## A search over biaxial strain in the (0001) plane for a target density of TiTaW2Mo4 (R-3m)

At which biaxial strain in the (0001) plane does TiTaW2Mo4 (R-3m) have a density of 12.922 g/cm³, within 0.010 g/cm³? We answer this question with PBEsol calculations in VASP 6.6.1. Only the settings -1, -0.5, 0, +0.5 and +1 % are open to us for calculations.

The first run, at 0 %, gives 13.021 g/cm³. The current value is too high, and stretching a crystal usually lowers its density. The next setting is therefore +0.5 %. It returns 12.959 g/cm³. Drawing a straight line through the last two results, we place the target at about +0.80 %. At +1 %, the nearest setting we can use, the result is 12.894 g/cm³. The target of 12.922 g/cm³ lies between the results for +0.5 % and +1 %, two neighbouring settings, but neither result falls within the tolerance. The closest is +1 %, with 12.894 g/cm³. A straight line between the two results reaches the target at about +0.78 %.